To identify which of 13 films that contain gallium reaches a surface energy of 0.146 J/m² within 0.030 J/m², the surface energy is calculated candidate by candidate with PBE as implemented in VASP.

Values of the mean nearest-neighbour distance are available from earlier calculations for all candidates and are collected in the table below.

\begin{tabular}{lrrr}
\hline
candidate & crystal structure & film & mean nearest-neighbour distance (Å) \\
\hline
Al3GaAs3P(11-20) & R3m & 10.0 Å & 2.42 \\
Al3Ga2As5(100) & Imm2 & 8.1 Å & 2.46 \\
Al3GaPN3(11-20) & P3m1 & 5.0 Å & 1.92 \\
Al4GaSbAs4(11-20) & R3m & 6.2 Å & 2.49 \\
Ga2SbAsP2(100) & Imm2 & 5.9 Å & 2.49 \\
Ga3In2P5(100) & Imm2 & 4.0 Å & 2.36 \\
GaAlSb2(010) & Cm & 5.6 Å & 2.87 \\
GaBi(110) & zinc blende & 9.1 Å & 2.78 \\
AlGa2Sb3(100) & Imm2 & 8.8 Å & 2.68 \\
AlGaTlP3(010) & Imm2 & 8.0 Å & 2.41 \\
GaSb(110) & P4/mmm & 8.7 Å & 2.86 \\
GaIr2Pb(11-20) & P-6m2 & 7.9 Å & 2.55 \\
Al2GaAs2P(100) & I-4m2 & 4.0 Å & 2.37 \\
\hline
\end{tabular}

The choice of candidates was guided by earlier results for films that contain gallium, according to which those with a larger mean nearest-neighbour distance mostly show a lower surface energy.

For Al2GaAs2P(100), the first crystal calculated, the surface energy comes out as 0.565 J/m². To lower the result, a crystal with a larger mean nearest-neighbour distance is selected: GaBi(110) (2.78 Å). Its calculation yields 0.314 J/m². This result is too high, so a crystal with a larger mean nearest-neighbour distance is taken next: GaAlSb2(010), with a mean nearest-neighbour distance of 2.87 Å. It gives 0.158 J/m². This crystal meets the target within the tolerance and is thus the one being looked for.